The question to be answered is which of 11 crystals of space group Cm has a formation energy of -0.356 eV/atom, within 0.020 eV/atom. The formation energy is calculated for one candidate at a time with MACE-MPA-0 in MACE.

The mean nearest-neighbour distance of each candidate is known from earlier calculations and is listed in the table below.

```
candidate   mean nearest-neighbour distance (Å)
NbReSi2Ge2                                2.640
Hg4Se3S                                   2.666
VCrCN                                     1.921
Al5Sb2As2P                                2.478
MgZnSn2O6                                 2.013
AlIn2N3                                   2.011
Ta3V3B8                                   2.014
Ga2In4AsP5                                2.467
B6PN5                                     1.609
Co5Ir3Si8                                 2.324
ScGa2N3                                   1.982
```

Earlier results for crystals of space group Cm show that those with a larger mean nearest-neighbour distance mostly have a higher formation energy. This is used to guide the choice of the next candidate.

A first calculation is made for Hg4Se3S, giving -0.191 eV/atom. The value lies above the target. A candidate with a smaller mean nearest-neighbour distance is therefore needed, and Al5Sb2As2P, with 2.478 Å, is calculated, giving -0.353 eV/atom. For Al5Sb2As2P, a value of -0.353 eV/atom is found, which meets the target. The search is therefore complete after two runs.